Target: a minimum direct gap of 2.55 eV (within 0.04 eV) among 9 crystals that contain lead. Candidates are calculated one at a time with WC using GPAW. The crystal structures were relaxed beforehand with PBE. Candidates listed with their known mean atomic mass:

```
candidate                  mean atomic mass (u)
Cd2PbSe2S (Imm2)                         103.67
SnPbO3 (cubic perovskite)                 74.78
Ti2SnPb3O9 (Cm)                           65.34
SrTi2PbO6 (Pmm2)                          48.65
Pb4Te3Se (P3m1)                          161.32
ZrTiPb2O6 (P4/mmm)                        64.95
SrZrTiPbO6 (I-4)                          52.99
SrSn2PbO6 (Pmm2)                          62.82
PbTiO3 (I4/m)                             60.61
```

Among crystals that contain lead, a higher mean atomic mass has mostly gone with a smaller minimum direct gap in earlier results. The choice of the next candidate relies on this, within crystals that contain lead only. A first calculation for ZrTiPb2O6 yields 1.65 eV. Below target, so a lower mean atomic mass is needed. SrZrTiPbO6, at 52.99 u, gives 2.57 eV. This matches the target of 2.55 eV within the tolerance, so the crystal is the one looked for.